## Screening films that contain indium for a prescribed ionisation energy

Among 12 films that contain indium, one is to be found whose ionisation energy equals 6.1 eV within a tolerance of 0.1 eV. The candidates are calculated one after another, with LDA in CP2K 2026.2. All structures used here had been relaxed beforehand, with r2SCAN.

The band gap of each candidate is known from earlier calculations and is listed in the table below.

| candidate | crystal structure | film | band gap (eV) |
|---|---|---|---|
| GaIn2Sb3(010) | Imm2 | 13.5 Å | 0.246 |
| ScInO3(0001) | R-3 | 4.8 Å | 2.112 |
| MgInBr3(001) | Pnma | 15.1 Å | 1.989 |
| GaInF6(11-20) | R-3 | 10.3 Å | 3.112 |
| In3SbAs2(100) | I-4m2 | 4.4 Å | 1.021 |
| AlInO3(11-20) | R3m | 9.7 Å | 1.260 |
| ScAl2InN4(11-20) | P3m1 | 5.0 Å | 0.967 |
| GaInSb2(11-20) | R3m | 8.9 Å | 0.611 |
| In5As4P(100) | I-4m2 | 4.3 Å | 1.428 |
| Al2GaInN4(010) | Cm | 6.5 Å | 1.598 |
| Al2Ga3InSb6(010) | Cm | 19.7 Å | 0.423 |
| InAgS2(100) | Pna2_1 | 10.5 Å | 0.802 |

Earlier results for films that contain indium show a tendency for a larger band gap to go with a higher ionisation energy, and this tendency guides the search. The first candidate chosen is In5As4P(100). Its ionisation energy is calculated as 5.2 eV. Since the result falls short of the target, the next candidate should have a larger band gap. MgInBr3(001) is chosen (1.989 eV), and 6.1 eV is obtained. The crystal sought has thus been found, after two runs.